Question: at which pressure does the band gap of AlB3N4 (Imm2) reach 2.24 eV, within 0.01 eV? Calculations with revPBE+D3(BJ) in SIESTA are used to find out. Before these calculations, all structures had been relaxed using PBE+D3(BJ). Runs can be done only at 0, 0.5, 1, 1.5 and 2 GPa.

At 0.5 GPa the result is 2.27 eV. Too high so far, and one run does not show which way to go. A second run at 1.5 GPa gives 2.13 eV. The target lies between the results at 0.5 GPa and 1.5 GPa, so 1 GPa is next. It gives 2.20 eV. Between 0.5 GPa and 1 GPa the result passes 2.24 eV, yet both miss the tolerance. There is no setting in between. Best available: 0.5 GPa, giving 2.27 eV. By a straight line between the two, the target would be reached at roughly 0.71 GPa.